The task is to find, among 13 crystals that contain zinc, one with a band gap within 0.10 eV of 3.09 eV. Each candidate requires a separate PBE calculation in GPAW 26.7.0. Crystal structures were relaxed beforehand with PBEsol. For every candidate the mean atomic mass is available in advance:

```
candidate           mean atomic mass (u)
Mg3Zn2S5 (Immm)                       36
Sc4ZnCdO8 (F-43m)                     35
TiZn3 (Cu3Au type)                    61
ZnTeO4 (F-43m)                        43
ZnBe2Cd3Te6 (P1)                      99
Mg2ZnO3 (P-3m1)                       27
ZnHgTeS (R3m)                        106
Zn3Be2CdTe6 (P1)                      91
MgZnCd2Se4 (P3m1)                     79
V2ZnCdS7 (C2)                         46
Zn3Se2S (P-3m1)                       64
Zn3HgTe3S (Pmm2)                     101
Lu6ZnInC2 (P4/mmm)                   125
```

In earlier results for crystals that contain zinc, the band gap mostly falls as the mean atomic mass rises: a higher mean atomic mass goes with a smaller band gap. The candidates are chosen accordingly.

Run 1: Zn3Be2CdTe6, 1.75 eV.

The result falls short of the target. The next candidate has a lower mean atomic mass: V2ZnCdS7 (46 u), giving 0.44 eV.

Deviation: the result for V2ZnCdS7 lies further from the target, although its mean atomic mass suggested otherwise. The mean atomic mass is not decisive by itself. The search is continued. Since the value lies below the target, Mg2ZnO3 is chosen for its lower mean atomic mass of 27 u. It yields 3.07 eV.

The tolerance is met, and this crystal is the one looked for. The search took three runs.